# Finding the pressure at which Li2TaNbO6 (P4/m) reaches a target change in volume per atom

At which pressure does the change in volume per atom of Li2TaNbO6 (P4/m) come to -1.904 %, within 0.200 %? This was determined from PBE calculations in SIESTA 5.4.2. Within this study, runs can be made at 2, 4, 6 and 8 GPa and at no other setting.

Our initial setting of 8 GPa gives -4.607 %. 6 GPa was tried next, because the first run, made at the end of the range of settings, gave a value that was too low and left candidates on one side only. It gave -3.575 %. A straight line through the last two runs reaches the target at about 2.8 GPa. The nearest available setting, 2 GPa, gives -1.263 %. At 4 GPa, the setting closest to the linear estimate of 3.1 GPa, the result is -2.447 %. Linear interpolation between the results for the adjacent settings 2 GPa and 4 GPa reaches the target of -1.904 % at about 3.1 GPa, but no available setting lies there. Both results fall outside the tolerance, and the closer one, -2.447 %, belongs to 4 GPa.